Goal: find the biaxial strain in the (0001) plane that brings the mean nearest-neighbour distance of Pt3Se5S (P3m1) to 2.5267 Å within 0.0020 Å, using PBE+D3(BJ) calculations in VASP 6.6.1. For this check, calculations are possible at -1.5, 0, +1.5 and +3 % only, and I cannot add intermediate settings.

A first calculation at 0 % yields 2.5013 Å. Status: the value is too low. From physics, stretching a crystal usually moves its atoms apart. I therefore ran +3 % next, which returned 2.5278 Å.

The result is within tolerance of the target, so no further runs are needed. Total: two runs. If I interpolate between the runs, 2.5267 Å itself would fall at about +2.88 %.